This section searches 10 crystals of space group Fd-3m for one with a minimum direct gap of 1.1 eV, within 0.1 eV, calculating one candidate at a time with r2SCAN in the unnamed code. Known values of mean nearest-neighbour distance, from earlier calculations, are collected in the table below for all candidates.

```
candidate  mean nearest-neighbour distance (Å)
In2Si2O7                                 1.864
In2Ge2O7                                 1.946
Y2Ti2O7                                  2.019
AgSbO3                                   2.091
Sr2NF                                    2.617
Zr3N4                                    2.136
VAgO3                                    1.990
Y2Pt2O7                                  2.070
In2Sn2O7                                 2.085
Hf3N4                                    2.111
```

For crystals of space group Fd-3m, earlier results point to a trend: a larger mean nearest-neighbour distance mostly comes with a smaller minimum direct gap. The choice of candidates follows it. A first calculation, for In2Ge2O7, yields a minimum direct gap of 2.1 eV. The next candidate, Zr3N4, has a larger mean nearest-neighbour distance (2.136 Å), as the last result was too high. It gives 1.1 eV. This is the crystal that was looked for, and the search ends here.